Aim: find the share of In replaced by Al at which InAs (zinc blende) has a volume per atom of 24.0 Å³, within 0.3 Å³, using PBEsol in Quantum ESPRESSO. The only available settings are 0, 25, 50, 75 and 100 %.

At 0 %, the first run gives 28.2 Å³. Because the first run already sits at the end of the available range and its result is too high, the search continues on the one remaining side with 25 %, which yields 26.7 Å³. A straight line through the two latest runs hits the target at about 70 %. At 75 %, the nearest available setting, the result is 24.1 Å³. The result is within tolerance, which ends the search after three runs.